Target: shortest interatomic distance of GaSb (zinc blende) at 2.590 Å ± 0.005 Å. Variable: isotropic strain. Method r2SCAN, program unnamed. Runs are available only at -5.43, -2.96, -2.08, -1.57, 0, +0.79 and +0.85 %.

At -2.96 %: 2.577 Å. The result is too low, and stretching the lattice lengthens the bonds. That points to -1.57 %, which was run next and gives 2.614 Å. A line through the last two results gives about -2.472 %. Nearest setting is -2.08 %, result 2.600 Å. Result: no setting qualifies. Closest is -2.08 % with 2.600 Å. The target of 2.590 Å lies between the values for -2.96 % and -2.08 %, two neighbouring settings, and interpolating linearly between them places it at about -2.463 %.